## The maximum zone-centre phonon frequency without LO shift of crystals of two elements and a search for a chosen value

The question here was which of the 11 crystals of two elements reaches a maximum zone-centre phonon frequency without LO shift of 139 cm⁻¹ to within 10 cm⁻¹. I used PBE in VASP and calculated the candidates one after the other. From earlier calculations, I already knew the volume per atom of each candidate. These values are listed here:

```
candidate,structure,volume per atom (Å³)
MgIn,WC type,24.32
FePd,NiAs type,13.92
FeAg,P4/mmm,15.04
LuHg,CsCl type,24.46
NbAg3,Cu3Au type,18.28
NiMo,P4/mmm,13.21
SiC,rock salt,8.36
NiPd,P-3m1,13.38
ZrHf,Cmmm,22.60
Ti2O3,R-3m,23.52
Fe2Ni,I4/mmm,11.44
```

My choice was guided by a trend in earlier results for crystals of two elements: those with a larger volume per atom mostly have a lower maximum zone-centre phonon frequency without LO shift. I began the search with NiMo and obtained 234 cm⁻¹. To bring the result down, I went to FeAg, which has a larger volume per atom (15.04 Å³). Its result was 212 cm⁻¹. Using the last two results for a linear estimate, I expected the target at a volume per atom of about 21.11 Å³. Among the remaining crystals, ZrHf with 22.60 Å³ was the nearest, and its result was 84 cm⁻¹. I drew a straight line through my last two results, which reaches the target at a volume per atom of roughly 19.35 Å³. I therefore chose NbAg3, whose volume per atom is 18.28 Å³, and got 137 cm⁻¹. This crystal matches the target of 139 cm⁻¹ within the tolerance, which ended my search.